Finding the strain along [100] under uniaxial stress at which ZrHfSi2O8 (I-4m2) reaches a target band gap

The aim is the strain along [100] under uniaxial stress at which ZrHfSi2O8 (I-4m2) has a band gap of 4.598 eV, to within 0.009 eV. Calculations use PBE in VASP. Runs are restricted to -2.4, -1.2, 0, +1.2 and +2.4 %, and the search is confined to these settings.

A first run at 0 % yields 4.686 eV.

Too high, but the direction is not yet clear from a single run. A second run at -2.4 % gives 4.775 eV.

A straight line through the last two runs reaches the target at about +2.4 %. The nearest available setting, +2.4 %, gives 4.595 eV.

Since the result is within the tolerance, the search ends.